Tuning the change in volume per atom of Ni3Cu4 (I4/mmm) by pressure

The aim was to find the pressure at which the change in volume per atom of Ni3Cu4 (I4/mmm) came to -6.363 %, within 0.300 %. The runs used EAM in LAMMPS 22 Jul 2025. Only a fixed set of settings was available for the simulations: 4, 8, 12 and 16 GPa.

The initial run was made at 16 GPa and gave -8.145 %. The first run had used the setting at one end of the range, and its value came out too low. That left only settings on one side, so the next run used 8 GPa, which gave -4.550 %.

Fitting a straight line to the last two runs gave an estimate of about 12.0 GPa. The closest available setting was 12 GPa, and it yielded -6.432 %. The value was within the tolerance of the target, which ended the search after three runs.